## Selecting from crystals that contain gallium by elastic constant C11

Aim of this series: pick out, from 9 crystals that contain gallium, a crystal with an elastic constant C11 of 251.62 GPa within 7.00 GPa, calculating one candidate at a time with PET-OMat-S in UPET 0.3.1.

Known from previous calculations, the volume per atom of the candidates was as follows.

| candidate | structure | volume per atom (Å³) |
|---|---|---|
| GaIn3P4 | P-43m | 25.0 |
| Ga3In2Sb5 | R3m | 32.7 |
| GaTlAs2 | P4/mmm | 22.7 |
| Al2GaSb3 | P3m1 | 30.2 |
| AlGa5As6 | P3m1 | 23.8 |
| Sc3Al2GaN6 | P3m1 | 12.8 |
| Sc4AlGa3N8 | P3m1 | 13.0 |
| HfTi5Ga4 | P4/m | 17.0 |
| Al3Ga4BAs4N4 | P3m1 | 16.1 |

For crystals that contain gallium, earlier results showed volume per atom and elastic constant C11 moving in opposite directions: where the volume per atom was larger, the elastic constant C11 was mostly lower. The candidates were chosen accordingly.

Started with GaTlAs2, which gave 71.50 GPa. Too low, so a crystal with a smaller volume per atom was taken next: Sc3Al2GaN6 (volume per atom 12.8 Å³). It gave 250.03 GPa. The value fell within the tolerance, so the search ended with this crystal.